### Search for the pressure that gives GaNi2Cu2Ag3 (Pmmm) the wanted volume per atom

Calculations with PET-MAD-S 1.6 (UPET) were used to establish which pressure brings the volume per atom of GaNi2Cu2Ag3 (Pmmm) to 13.36 Å³, with a tolerance of 0.05 Å³. Runs are restricted to 0, 3, 6, 9 and 12 GPa.

At 9 GPa, the initial value is 12.87 Å³.
Because pressure lowers the volume per atom, a result that is too low points to 3 GPa as the next setting. That run gives 13.37 Å³.
The result meets the target of 13.36 Å³ within the tolerance, which ends the search.